Finding the biaxial strain in the (100) plane that gives YNbO4 (P2_1) a chosen minimum direct gap

At what biaxial strain in the (100) plane does YNbO4 (P2_1) reach a minimum direct gap of 4.56 eV, to within 0.02 eV? Calculations with HSE06@PBE in GPAW answer this. Before these calculations, all structures had been relaxed using PBEsol. Any answer must be taken from the settings that can actually be run, which are -2.4, -1.6, -0.8 and 0 %.

Starting at 0 %, the result is 4.87 eV.

With the first run at the end of the available range and its result too high, the search can only move one way. Next is −1.6 %, which gives 4.69 eV.

The linear estimate based on the last two results is about −2.76 %, so the next run is at −2.4 %, the nearest available setting. It gives 4.56 eV.

That is within the tolerance, and the search is complete.